The study searches 15 crystals with the zinc-blende structure for one with a shear modulus of 73.41 GPa, within 5.00 GPa. We compute the shear modulus for one candidate after another, using PET-OMAD-S in UPET. The following table collects the mean nearest-neighbour distance of the candidates, taken from earlier calculations.

```
candidate  mean nearest-neighbour distance (Å)
PdTe                                    2.5858
RhTe                                    2.5380
GaBi                                    2.7393
BP                                      1.9567
TaC                                     2.0751
GaAs                                    2.4527
GeSn                                    2.6458
SiC                                     1.8870
InSb                                    2.8219
GaN                                     1.9482
MgS                                     2.4465
BeSe                                    2.2219
NbC                                     2.0796
GaSb                                    2.6457
GaP                                     2.3548
```

The choice follows a trend in earlier results for crystals with the zinc-blende structure: a larger mean nearest-neighbour distance usually comes with a lower shear modulus. Our first calculation, on GaSb, returns 26.04 GPa. Since the value lies below the target, we choose a smaller mean nearest-neighbour distance and calculate GaP (2.3548 Å), which gives 45.11 GPa. A linear estimate from the last two results suggests a mean nearest-neighbour distance of about 1.9231 Å. Among those left, GaN is closest with 1.9482 Å. Its result is 100.01 GPa. A linear estimate from the last two results suggests a mean nearest-neighbour distance of about 2.1452 Å. Among those left, NbC is nearest, at 2.0796 Å. Its result is 55.37 GPa. From a linear estimate, the target lies at a mean nearest-neighbour distance of about 2.0265 Å. Among the candidates left, TaC is closest with 2.0751 Å, giving 71.97 GPa. That matches the target of 73.41 GPa, and the search stops after five runs.